We want the shear strain ε_xy at which BeTe (zinc blende) has a shortest interatomic distance of 2.445 Å. A deviation of up to 0.001 Å is acceptable. The calculations use PBE in the unnamed code. The allowed settings are 0, +0.29, +0.57, +0.86, +1.14, +1.43, +1.71 and +2 %, and no others.

Step 1: run at 0 %. The value is 2.452 Å. The first setting lies at the end of the range. Its value is too high. So the search continues on the one side that is left, with +1.14 %. This gives 2.442 Å. We draw a straight line through the last two results. It meets the target near +0.80 %. We run at +0.86 %, the closest setting, and get 2.445 Å. The tolerance is met. The search took three runs.

Here are all the runs in a single table. The rows follow the sequence of the work.

```
strain (%)  shortest distance (Å)
0                           2.452
1.14                        2.442
0.86                        2.445
```